Here the biaxial strain in the (0001) plane is varied until the mean nearest-neighbour distance of ZrHfN2 (R-3m) lies within 0.001 Å of 2.253 Å. Every run uses PW91 and the program SIESTA 5.4.2. Only the settings -2.25, -1.5, -0.75 and 0 % can be computed. Intermediate values are not available.

We begin at 0 % and obtain 2.274 Å. As the current value is too high and stretching a crystal usually moves its atoms apart, the search moves to -0.75 %. This gives 2.267 Å. The straight line through the last pair of points crosses the target at about -2.25 %, so the next run is at -2.25 %, the nearest setting. It yields 2.253 Å. We are within the tolerance, so the search is complete.

Collecting the runs together in the order in which they were made gives the following table.

| strain (%) | mean nearest-neighbour distance (Å) |
|---|---|
| 0 | 2.274 |
| -0.75 | 2.267 |
| -2.25 | 2.253 |